Aim: to find the biaxial strain in the (0001) plane at which the mean nearest-neighbour distance of NiS (NiAs type) reaches 2.3503 Å, within 0.0020 Å. Method: r2SCAN calculations in VASP. Calculations can be carried out at the following settings only: -2.4, -1.2, 0, +1.2 and +2.4 %.

Starting at 0 %, the calculation yields 2.3623 Å. The current result is too high. It is known that stretching a crystal usually moves its atoms apart, so the search moves to −2.4 %, where the value is 2.3415 Å. The last two runs, joined by a straight line, place the target at about −1.4 %. At −1.2 %, the nearest setting available, the result is 2.3514 Å. The result agrees with the target of 2.3503 Å to within the tolerance, so the search is complete after three runs.

The table below records every run in the sequence in which it was made.

| strain (%) | mean nearest-neighbour distance (Å) |
|---|---|
| 0 | 2.3623 |
| −2.4 | 2.3415 |
| −1.2 | 2.3514 |